**Finding a crystal with a given effective hole mass among crystals that contain aluminium**

Which of 14 crystals that contain aluminium comes to an effective hole mass of 0.62 mₑ, within 0.04 mₑ, is found by calculating the candidates one after another with PBEsol in VASP 6.6.1. The table below gives the minimum direct gap for each candidate, taken from earlier calculations.

```
candidate,structure,minimum direct gap (eV)
Al2Ga2InN5,Cm,1.60
Al4GaP4N,Imm2,0.55
Al6GaN7,R3m,3.22
AlB5N6,R3,5.42
AlGa3InN5,Cm,1.42
Al3Ga2P4N,Cm,1.08
AlGa6As7,R3m,0.54
Al5Sb3As2,R3m,0.37
MgZrAl2O6,Imm2,3.58
ScAl4Ga3N8,Pm,3.02
ScTa2AlO8,P2,3.78
ScAl5N6,C2/m,3.14
HfAl2SnO6,R3,2.96
YAlS3,Imma,1.16
```

The choice of candidates is guided by what earlier results show for crystals that contain aluminium: a larger minimum direct gap usually comes with a larger effective hole mass. The calculation for ScAl4Ga3N8, the first candidate, gives 0.80 mₑ. The last result lies above the target, which calls for a smaller minimum direct gap. The candidate Al2Ga2InN5, at 1.60 eV, yields 0.93 mₑ. Contrary to what the minimum direct gap suggested, Al2Ga2InN5 takes the result further from the target. The rule of thumb has its limits, and we carry on. To bring the value down toward the target, we take Al4GaP4N, with a smaller minimum direct gap of 0.55 eV. Its result is 0.44 mₑ. Joining the last two results with a straight line points to a minimum direct gap near 0.94 eV. The closest remaining candidate is Al3Ga2P4N, at 1.08 eV, which yields 0.31 mₑ. With Al3Ga2P4N, the value went the wrong way despite the rule of thumb. Clearly the minimum direct gap is not the only factor, and the search continues. To bring the value up toward the target, we take AlGa3InN5, with a larger minimum direct gap of 1.42 eV. Its result is 0.58 mₑ. This result is within the tolerance, and so this crystal is the answer to the search.